Using GFN1-xTB in tblite, I looked for the pressure at which the lattice parameter c of Si2Ge (Cm) equals 9.36 Å to within 0.01 Å. I could only run the calculations at 0, 2, 4 and 6 GPa, so the answer has to come from those settings.

The first calculation, at 0 GPa, comes out at 9.55 Å. So far the value was too high. It is well established that pressure usually shortens the lattice parameters, so the next setting to try was 2 GPa, and it gave 9.48 Å.

A straight line through the last two runs reaches the target at about 5.4 GPa. The nearest setting available is 6 GPa, and it gives 9.35 Å. Since this is within the tolerance, there was no need for another run.